## A wanted volume per atom for AlGa2PN2 (P3m1) by adjusting the biaxial strain in the (0001) plane

Sought: the biaxial strain in the (0001) plane that brings the volume per atom of AlGa2PN2 (P3m1) to 14.25 Å³, within 0.03 Å³. Each run uses PBE in the unnamed code. Runs are restricted to -1.5, -0.75, 0, +0.75 and +1.5 %, and the search is confined to these settings.

Starting at 0 %, the result is 14.09 Å³.
It is known that stretching a crystal usually gives it more volume. Because the current value is too low, the next run used +1.5 % and obtained 14.40 Å³.
By a straight line through the last two runs, the target lies at about +0.77 %. Taking the nearest setting, +0.75 %, the result is 14.24 Å³.
This is within the tolerance. The search is complete after three runs.